Here's the question: at which biaxial strain in the (0001) plane does the minimum direct gap of Al2SeS (P3m1) reach 1.766 eV, to within 0.050 eV? We answer it with PBE+D3(BJ) calculations in VASP. Here the choice is fixed in advance: a run is possible at 0, +1.5, +3 and +4.5 % and at no other setting.

First we try 0 %, which gives 2.343 eV. Look at where we started: an end of the range, and the value was already too high. Only one direction is left, so we go to +3 %, which gives 1.750 eV. So we are within the tolerance of the target and can stop here. Between the runs, an interpolation puts exactly 1.766 eV at about +2.92 %.